### GeC (P6_3mc): determination of the biaxial strain in the (0001) plane that yields a specified strain normal to the plane

This section determines the biaxial strain in the (0001) plane required for GeC (P6_3mc) to reach a strain normal to the plane of -0.361 % within 0.040 %. All runs were performed in CP2K at the LDA level. The runs are restricted to the settings -2, -1, +1 and +2 %.

The first setting tested was -2 %, giving 0.428 %. It is known that a crystal that is stretched in a plane usually gets thinner across it. Because the current value is too high, -1 % was chosen next, and it yielded 0.209 %. A linear estimate from the last two results places the target near +1.6 %. The closest available setting is +2 %, which gave -0.387 %. With -0.387 % at +2 %, the target is met, and the search ends after three runs.